This entry determines, by PBE calculations in VASP 6.6.1, the pressure at which TaVSe5 (I4mm) attains a volume per atom of 33.33 Å³ within 0.20 Å³. For this question I am restricted to runs at 0, 1.5, 3 and 4.5 GPa.

The run at 0 GPa comes first and gives 37.81 Å³.

Because pressure lowers the volume per atom, a value that is too high tells me which side to search. I choose 1.5 GPa and obtain 36.21 Å³.

The linear estimate through the last two points is 4.2 GPa. Taking the nearest available setting, 4.5 GPa, I obtain 33.27 Å³.

The result falls inside the tolerance, and I stop the search at this point.